Sought: the share of Ga replaced by Al at which Ga2TeSeS (Cc) has a density of 4.441 g/cm³, within 0.050 g/cm³. Calculated with PBEsol in GPAW. The available settings are limited to 0, 25, 50, 75 and 100 %.

First run at 0 %: 4.682 g/cm³. Run one, at the limit of the range, gave too high a value, which leaves the settings on one side. Of these, 50 % is next and yields 4.187 g/cm³. The last two runs, joined by a straight line, put the target at about 24 %. The run at 25 %, nearest available, gives 4.439 g/cm³. The result is within the tolerance, and the search stops.

Each run described above appears in the following table, in chronological order.

```
share replaced (%),density (g/cm³)
0,4.682
50,4.187
25,4.439
```